# Searching among films with (11-20) faces for a target electron affinity

Which of these 10 films with (11-20) faces has an electron affinity of 3.83 eV, give or take 0.07 eV? We work through them one by one with r2SCAN runs in GPAW. Below is the band gap per candidate, as found in earlier calculations.

| candidate | crystal structure | film | band gap (eV) |
|---|---|---|---|
| CdPbSeS(11-20) | R3m | 8.1 Å | 1.864 |
| CaGaGeH(11-20) | P3m1 | 10.4 Å | 0.661 |
| CuSiAsS(11-20) | R3m | 9.4 Å | 0.449 |
| AlGaSbAs(11-20) | R3m | 8.3 Å | 1.150 |
| Al2GaAs3(11-20) | P3m1 | 8.0 Å | 1.465 |
| Ga2BAs3(11-20) | P3m1 | 5.8 Å | 0.279 |
| MgSiN2(11-20) | R-3m | 4.2 Å | 0.888 |
| Zn2BeSe2S(11-20) | P3m1 | 5.7 Å | 2.557 |
| KInS2(11-20) | R-3m | 3.9 Å | 3.178 |
| GeTe(11-20) | R3m | 4.2 Å | 0.737 |

Earlier results for films with (11-20) faces show that those with a larger band gap mostly have a smaller electron affinity, which helps pick the next candidate.

We started with CuSiAsS(11-20). Its electron affinity comes out at 4.81 eV.

The last result is above the target, so the search moves to a larger band gap. Al2GaAs3(11-20), with 1.465 eV, gives 4.06 eV.

Drawing a straight line through the two latest points suggests a band gap near 1.777 eV. So next is CdPbSeS(11-20) (1.864 eV): 3.15 eV.

Stopping the search for now, with the target of 3.83 eV not reached. Based on the rule behind the search and the results in hand, the crystal would need a band gap in the range 1.465 eV to 1.864 eV, and none of the remaining candidates is in that range. The closest value came from Al2GaAs3(11-20): 4.06 eV.